At which share of In replaced by Ga does the Debye temperature of InP (zinc blende) reach 293.1 K, within 7.0 K? PET-OMat-S calculations in UPET 0.3.1 are used to find out. The accessible settings are limited to 0, 25, 50, 75 and 100 %.

The search begins at 100 %, with a result of 422.3 K. Too high a value from the first run, made at the outermost setting, leaves one side to search. Running 75 % next yields 370.6 K. The direction is right, so the search continues further, to 25 %, and obtains 310.9 K. A linear estimate from the last two points gives about 10 %. The closest setting available, 0 %, gives 288.2 K. The tolerance is met, and the search concludes.